## Which of the crystals of two elements has the wanted transverse speed of sound

Among 15 crystals of two elements, I look for one with a transverse speed of sound of 2.3 km/s, within 0.1 km/s, calculating one candidate at a time with MACE-MPA-0 in MACE. The volume per atom of each candidate is known from earlier calculations and appears in the table below.

```
candidate           volume per atom (Å³)
Ge7Sn (Cm)                         24.85
GeSn (zinc blende)                 28.48
MnFe5 (P-3m1)                      10.70
Co3Pd2 (C2/m)                      12.98
Ge11Sn (P3m1)                      24.29
Fe4Ni3 (C2/m)                      11.59
CuPt (P4/mmm)                      13.85
Cu5Mo (R-3c)                       12.67
In2Ru (Fddd)                       18.65
Co2C (Pnnm)                         9.15
LiAu8 (I4/mmm)                     17.62
ZrS2 (I-42d)                       30.78
CeB6 (Pm-3m)                        9.98
Fe2Co5 (C2/m)                      11.35
ZnO (zinc blende)                  12.43
```

For crystals of two elements, earlier results show the transverse speed of sound mostly falling as the volume per atom rises. I use this to pick the next candidate. My first calculation is for ZnO and gives 2.8 km/s. Too high, so I move to a larger volume per atom. LiAu8 has 17.62 Å³ and comes out at 1.2 km/s. The linear estimate from the last two results points to a volume per atom of about 14.05 Å³. CuPt is nearest among those left, with 13.85 Å³, and comes out at 2.0 km/s. From the last two results, a straight line gives about 12.44 Å³ for the volume per atom. I take Cu5Mo (12.67 Å³), the nearest candidate left, and get 2.3 km/s. That is within the tolerance, so this is the crystal the search was for.